At which biaxial strain in its plane does WMoO6 (single layer) reach a film height of 6.32 Å, within 0.01 Å? We settle this with PBEsol calculations done in VASP. The available settings are -1.5, -0.75, 0, +0.75 and +1.5 %, and any answer must come from this list.

A first run at +0.75 % yields 6.27 Å. That is too low, and one run does not tell us which way to go, so we made a second run at +1.5 %. It gives 6.23 Å. From a linear estimate through the last two points, the target lies near -0.19 %. We ran the closest available setting, 0 %, and obtained 6.32 Å. That meets the target of 6.32 Å within the tolerance, which ends the search after three runs.